For Si5GeN8 (Pm), the minimum direct gap depends on the biaxial strain in the (010) plane. The aim is a minimum direct gap of 4.13 eV, within 0.02 eV. We calculate it with rev-vdW-DF2 in CP2K. The crystal structures had been relaxed beforehand with r2SCAN. The choice of setting is limited. A run can be made at -3, -2, -1 and 0 % only.

The search starts at 0 %, which gives 4.26 eV.

The value from the first run is too high. That run used the outermost setting, so nothing lies further in that direction. We therefore turn to −2 %, and obtain 4.13 eV. This is within the tolerance. No further run is needed.